# The Debye temperature of crystals of space group P6_3/mmc and a search for a set value

We search 13 crystals of space group P6_3/mmc for a Debye temperature of 701.42 K, allowing 20.00 K. One candidate at a time is calculated with PBEsol in the unnamed plane-wave code.

From earlier calculations, the candidates have the following mean nearest-neighbour distances:

```
candidate  mean nearest-neighbour distance (Å)
Si                                       2.348
ScTlS2                                   2.714
MnAl2Si                                  2.453
RbGaTe2                                  3.039
Nb2Al3Ni                                 2.550
ScInS2                                   2.694
Ti3GaN2                                  2.176
TaB2                                     1.951
Sc2Ge                                    2.799
Hf2SN2                                   2.238
TiRe2                                    2.662
Zr2TiN                                   2.451
Ti3SiC2                                  2.190
```

Among crystals of space group P6_3/mmc, a larger mean nearest-neighbour distance mostly goes with a lower Debye temperature, as earlier results show. The search uses this to pick candidates.

For the first candidate, ScTlS2, the result is 275.91 K. The result is too low. With a smaller mean nearest-neighbour distance of 2.176 Å, Ti3GaN2 is next and gives 694.00 K. This crystal is the one sought, and the search ends.